This search aims to identify, among 10 crystals that contain silicon, one whose effective electron mass equals 0.363 mₑ within 0.020 mₑ. The effective electron mass of each candidate is computed individually with PBE+D3(BJ) in SIESTA 5.4.2. All calculations used structures that had previously been relaxed with PBE. Values of the minimum direct gap from earlier calculations are available for all candidates and are collected below.

```
candidate  structure  minimum direct gap (eV)
Si3Ge3N8          C2                    2.894
SiGe5N8         R-3m                    2.069
Si2GeN4           Pm                    3.518
SnSiO4        I4_1md                    1.925
SiSnC2          P3m1                    2.163
SiGeO4            C2                    4.186
SiC              R3m                    2.941
La3AgSiS7       P6_3                    2.059
SnSiO4          Pmmm                    1.254
Si4SnC5         Imm2                    0.984
```

Earlier results for crystals that contain silicon show that those with a larger minimum direct gap mostly have a larger effective electron mass. This guides the choice of candidates. The first calculation concerns SiGeO4. Its effective electron mass comes out at 0.803 mₑ. This is above the target, so a crystal with a smaller minimum direct gap is taken next. The choice is SiSnC2, whose minimum direct gap is 2.163 eV, and it gives 0.360 mₑ. With this result inside the tolerance, the search identifies this crystal as the one sought.